The aim is to find the biaxial strain in the (0001) plane that brings the strain normal to the plane of Li2TaNbO6 (R-3) to -1.8 %, to within 0.2 %. Calculations use PBEsol in VASP 6.6.1. We can run at -2.4, -1.2, +1.2 and +2.4 % only.

We start at -2.4 % and obtain 1.8 %. It is known that a crystal that is stretched in a plane usually gets thinner across it. As the current value is too high, the search moves to +1.2 % and obtains -0.9 %. The linear estimate from the last two runs is about +2.4 %. At +2.4 %, the nearest setting available, the result is -1.7 %. Since this falls within the tolerance, no further run is needed.